Calculations with PBE+D3(BJ) in VASP are used to answer one question: at which biaxial strain in the (0001) plane does MoSeS (P-3m1) reach a density of 6.20 g/cm³, within 0.02 g/cm³? Runs can only be made at -4.5, -3, -1.5 and 0 %.

The search begins at −1.5 %, and this run gives 6.35 g/cm³.

Here the result is too high. Since stretching a crystal usually lowers its density, we can tell where to look rather than guess. The next run uses 0 %, and it yields 6.20 g/cm³. That value is near enough to the target, so we stop after two runs.